Search over strain along [11-20] under uniaxial stress for WSeS (P3m1). Goal: volume per atom = 17.95 Å³ within 0.02 Å³. Runs: GFN1-xTB, tblite 0.8.0. Runs are available only at -1.5, -0.75, 0, +0.75 and +1.5 %.

Run 1, at 0 %: 17.86 Å³. Because stretching a crystal usually gives it more volume, a value that is too low calls for a step toward +0.75 %. Run at +0.75 %: 17.95 Å³. That meets the tolerance. No further runs needed.